**Search over biaxial strain in the (0001) plane for a target mean nearest-neighbour distance of Al2SeS (P-6m2)**

The question is which biaxial strain in the (0001) plane brings the mean nearest-neighbour distance of Al2SeS (P-6m2) to 2.4005 Å within 0.0020 Å. It is answered by runs with PBE+D3(BJ) in GPAW. Runs are possible only at 0, +1.5, +3 and +4.5 %.

The first run, at 0 %, gives 2.3839 Å.

So far the value is too low. It is known that stretching a crystal usually moves its atoms apart. This points to +1.5 % as the next setting. The result is 2.3994 Å.

This lies within the tolerance. The search ends after two runs.